This section describes a search among 10 crystals that contain gallium for an elastic constant C44 of 98.4 GPa (tolerance 3.0 GPa). Candidates were calculated sequentially with PBE in VASP 6.6.1. For reference, the values of volume per atom obtained in earlier calculations are summarised below for all candidates.

| candidate | volume per atom (Å³) |
|---|---|
| Ga2InCuO4 (P-6m2) | 12.3 |
| Al2GaN3 (P3m1) | 11.0 |
| GaInN2 (P3m1) | 13.9 |
| AlGaIn2N4 (P-42m) | 13.5 |
| Al2GaP3 (P3m1) | 20.9 |
| BaNaGaF6 (P312) | 16.8 |
| TiGa3N4 (Pm-3m) | 10.0 |
| AlGa2P3 (P3m1) | 20.9 |
| AlGa4As5 (R3m) | 23.7 |
| Al4GaSb2As3 (R3m) | 26.1 |

Among crystals that contain gallium, a larger volume per atom has in earlier results mostly gone with a lower elastic constant C44. The selection of candidates was guided accordingly.

Starting with TiGa3N4, the calculated elastic constant C44 is 124.9 GPa. This is too high, so a crystal with a larger volume per atom was chosen next: GaInN2, with a volume per atom of 13.9 Å³. It gives 59.0 GPa. The last two results, connected by a straight line, point to a volume per atom of around 11.6 Å³. Of those remaining, Al2GaN3 lies nearest at 11.0 Å³ and yields 97.6 GPa. This is the crystal sought, identified after three runs.